The question here is at which biaxial strain in the (001) plane the band gap of Li2PdH4 (I4/mmm) reaches 1.342 eV, within 0.006 eV. We answer it with calculations using PBE in GPAW. Keep in mind that runs exist for -3, -1.5, 0, +1.5 and +3 % only.

A first calculation at 0 % yields 1.316 eV.

That is too low, and one run alone does not show which way to go, so a second run is made at +1.5 %. It gives 1.327 eV.

From a linear estimate based on the last two runs, the target should lie at about +3.5 %. Running at +3 %, the closest available setting, gives 1.343 eV.

Since this is within the tolerance, the search is complete.